The question is at which biaxial strain in the (010) plane the minimum direct gap of BN (Fmm2) reaches 4.52 eV, within 0.02 eV. I answered it with rev-vdW-DF2 calculations in Quantum ESPRESSO 7.5. Only -3.6, -2.4, -1.2 and 0 % are available as settings for the runs.

The first run is at 0 % and gives 4.48 eV.
The first result, taken at the outermost setting, was under the target. The search can only move one way from there, so −1.2 % followed, giving 4.57 eV.
No available setting hits 4.52 eV within the tolerance. The target falls between −1.2 % and 0 %, and of these 0 % comes closest with 4.48 eV. Linear interpolation between them puts the target at roughly −0.5 %.